This section looks for the share of F replaced by Cl at which the band gap of BiF3 (ReO3 type) comes to 2.5 eV (to within 0.3 eV). The calculations use PBE in CP2K. Only the settings 0, 33.3, 66.7, 83.3 and 100 % are available for calculation.

The search starts at 66.7 %. The result there is 1.4 eV.

The value is too low. A single run cannot tell us in which direction to move, so we try 33.3 % next, which gives 1.7 eV.

Moving in the same direction, since the last step did not go far enough, we try 0 % and obtain 3.1 eV.

The search ends without a setting that fits. Between 0 % and 33.3 %, which sit next to each other among the available settings, the results bracket 2.5 eV but both miss the tolerance. The nearer one is 0 %, giving 3.1 eV, and a straight-line estimate places the target at about 14 %.